**Volume per atom of Sr2MnCoO6 (P4/mmm) as a function of biaxial strain in the (110) plane**

The aim of this series of runs is to find the biaxial strain in the (110) plane at which the volume per atom of Sr2MnCoO6 (P4/mmm) reaches 11.545 Å³, within 0.010 Å³. Each run is a PET-OMat-S calculation in UPET. Calculations in this data set can be run only at -1.5, -1, -0.5 and 0 %, and no intermediate settings are available.

The first run, at 0 %, gives 11.628 Å³. The result up to here was too high. Given that stretching a crystal usually gives it more volume, the appropriate next setting was -1 %, and it gave 11.473 Å³. From a straight line through the previous two points, the target should lie at about -0.54 %. The run at -0.5 %, the closest setting available, returns 11.551 Å³. That result lies close enough to the target of 11.545 Å³, and no further runs were needed.